Aim: find which of 11 crystals of space group Pmm2 reaches a maximum zone-centre phonon frequency without LO shift of 584.3 cm⁻¹, give or take 10.0 cm⁻¹. Method PBE, program GPAW 26.7.0, one crystal at a time. From earlier calculations I already have the mean nearest-neighbour distance of each candidate:

| candidate | mean nearest-neighbour distance (Å) |
|---|---|
| TaNb3P4 | 2.5412 |
| InTlAsP | 2.6304 |
| GaTlAsP | 2.5122 |
| TaWN2 | 2.2140 |
| ZrTiPb2O6 | 2.0387 |
| MgHgTeSe | 2.6987 |
| AlGaBiP | 2.5249 |
| ScCuSeO | 2.1530 |
| AlGaSbAs | 2.5593 |
| AlTlAsP | 2.4939 |
| HgPbTeSe | 2.8443 |

In earlier results for crystals of space group Pmm2, mean nearest-neighbour distances and maximum zone-centre phonon frequencies without LO shift mostly move in opposite directions, a larger mean nearest-neighbour distance with a lower maximum zone-centre phonon frequency without LO shift. That guides which candidate I try.

I begin with AlGaSbAs and get 332.4 cm⁻¹. Too low. I switch to a smaller mean nearest-neighbour distance, choosing TaWN2 at 2.2140 Å: 588.4 cm⁻¹. That is the one. I stop here.